Sought is a crystal among 11 films that contain copper whose electron affinity is 4.10 eV (within 0.08 eV). Candidates are calculated one after the other with HSE06, using VASP. The calculations were done on structures that had previously been relaxed with PBE. Values of band gap, known for each candidate from previous calculations, are summarised in the following table.

\begin{tabular}{lrrr}
\hline
candidate & crystal structure & film & band gap (eV) \\
\hline
CrCuS2(11-20) & R3m & 7.0 Å & 0.9 \\
CuAgCl2(11-20) & P3m1 & 5.9 Å & 3.1 \\
Cu3AuSO(11-20) & R3m & 9.8 Å & 1.9 \\
CuInS2(110) & I-42d & 5.9 Å & 2.0 \\
LaInCu2O4(010) & C2/m & 9.1 Å & 2.5 \\
GaCuSe2(110) & I-42d & 4.0 Å & 2.8 \\
NaCuCl2(11-20) & P3m1 & 8.1 Å & 3.7 \\
Cu2HgI4(101) & I-42m & 16.7 Å & 1.9 \\
LiCuH2(110) & I-42d & 9.0 Å & 2.8 \\
CuSbS2(010) & Pnma & 9.6 Å & 1.5 \\
AlCuS2(110) & I-42d & 9.4 Å & 2.6 \\
\hline
\end{tabular}

Previous calculations on films that contain copper mostly show a smaller electron affinity for those with a larger band gap. The search was guided accordingly.

CuAgCl2(11-20) is calculated first, and its electron affinity comes out as 3.64 eV.

The value lies below the target, and a candidate with a smaller band gap is taken: GaCuSe2(110) (2.8 eV), which gives 3.44 eV.

With GaCuSe2(110), the result moved away from the target instead of toward it. The band gap is evidently not all that counts, and further candidates are tried. Since the value is too low, a smaller band gap is looked for. CuInS2(110) (2.0 eV) is chosen and gives 3.98 eV.

Since the value is too low, a smaller band gap is looked for. Cu3AuSO(11-20) (1.9 eV) is chosen and gives 4.09 eV.

This crystal matches the target of 4.10 eV within the tolerance and is taken as the result of the search.